# Crystals that contain hafnium with a given density of states near the Fermi level

The search seeks, among 8 crystals that contain hafnium, one with a density of states near the Fermi level of 0.589 states/eV per atom to within 0.010 states/eV per atom, calculating each candidate in turn with PW91 in FLEUR. Before these calculations, the structures were relaxed with r2SCAN.

The table lists the known mean atomic mass of every candidate.

```
candidate,structure,mean atomic mass (u)
Hf2P,P-62m,129.3
HfMo2CN2,P3m1,68.4
HfTi2CN2,P3m1,52.4
HfTiN2,C2/m,63.6
ZrHf2Ti2N5,Imm2,61.4
Hf2TiMoSi4,Pmmm,76.6
Zr2HfCN2,P3m1,66.8
HfRhGe,P-62m,118.0
```

The choice is guided by earlier results for crystals that contain hafnium, in which the density of states near the Fermi level is mostly higher where the mean atomic mass is higher.

The first calculation, of HfTi2CN2, yields 0.366 states/eV per atom.

To raise the result, Hf2TiMoSi4, with a higher mean atomic mass of 76.6 u, is calculated next: 0.609 states/eV per atom.

The last two results, joined by a straight line, point to a mean atomic mass near 74.6 u. Among those left, HfMo2CN2 at 68.4 u is closest, and it gives 0.513 states/eV per atom.

The results so far and the search rule place the sought crystal at a mean atomic mass between 68.4 u and 76.6 u, but none of the remaining candidates falls in this range. The closest result, 0.609 states/eV per atom, was obtained for Hf2TiMoSi4.